Goal: which of 15 crystals with the zinc-blende structure has a density of 3.508 g/cm³, within 0.200 g/cm³? Density calculated one candidate at a time, with PBE in the unnamed plane-wave code.

Each candidate's mean atomic mass is already available. Here it is.

```
candidate  mean atomic mass (u)
AgI                       117.4
WS                        108.0
PtSe                      137.0
LiF                        13.0
InP                        72.9
GaCd                       91.1
ZrC                        51.6
TaP                       106.0
KCl                        37.3
NbSb                      107.3
TaSi                      104.5
VS                         41.5
InSb                      118.3
CaF                        29.5
ZnSe                       72.2
```

We pick using a trend seen before in crystals with the zinc-blende structure. Those with a higher mean atomic mass mostly have a higher density. The trend is not assumed beyond crystals with the zinc-blende structure. Started with WS. Got 6.810 g/cm³. The value is too high. With a lower mean atomic mass of 41.5 u, VS is next and gives 3.578 g/cm³. This is the one. We stop here.